The task is to determine the biaxial strain in the (10-10) plane at which the strain normal to the plane of HfRhGe (P-62m) reaches −1.2 %, within 0.3 %. This is addressed by calculations with PBEsol in VASP 6.6.1. Calculations are available only at the following settings: -3, -1.5, +1.5 and +3 %.

A first calculation at −1.5 % yields 1.5 %.

With the result too high, the next setting is chosen on the side indicated by physics: a crystal that is stretched in a plane usually gets thinner across it. The run at +1.5 % returns −1.4 %.

This satisfies the tolerance, and the search is concluded.

By interpolation between the runs, a value of exactly −1.2 % corresponds to about +1.29 %.